The density of Nb3Br8 (R-3m) as a function of biaxial strain in the (0001) plane

To pin down the biaxial strain in the (0001) plane at which Nb3Br8 (R-3m) had a density of 5.649 g/cm³, within 0.010 g/cm³, a series of LDA runs was made in VASP. Only a fixed set of settings was available for the simulations: -1, 0, +1 and +2 %.

At 0 %, the starting point, the result was 5.726 g/cm³.

With the current value too high, the search drew on a basic fact: stretching a crystal usually lowers its density. Following it, the next run was made at +2 % and gave 5.562 g/cm³.

Fitting a straight line to the last two runs gave an estimate of about +0.9 %. The closest available setting was +1 %, and it yielded 5.644 g/cm³.

That was close enough to 5.649 g/cm³, and the search ended after three runs.